# Strain along [001] under uniaxial stress as a control on the minimum direct gap of Pb8Te3Se3S2 (Pmm2)

At which strain along [001] under uniaxial stress does the minimum direct gap of Pb8Te3Se3S2 (Pmm2) come to 0.982 eV, within 0.010 eV? Calculations with HSE06@PBE in GPAW 26.7.0 are used to answer this. The crystal structures had been relaxed with PBE before these calculations. Runs are possible at -1, 0, +1 and +2 % only, so the answer has to be one of these settings.

With the setting at 0 %, the first result is 0.841 eV.

This is too low, and one run does not show which way to go, so a second run is made at -1 %. It gives 0.780 eV.

From a linear estimate through the last two runs, the target lies near +2.3 %, so the next run is at +2 %, the closest setting available. It gives 1.017 eV.

Between 0 % and +2 % the value crosses the target. The next run, at +1 %, gives 0.983 eV.

That result lies close enough to 0.982 eV, so no further run is needed.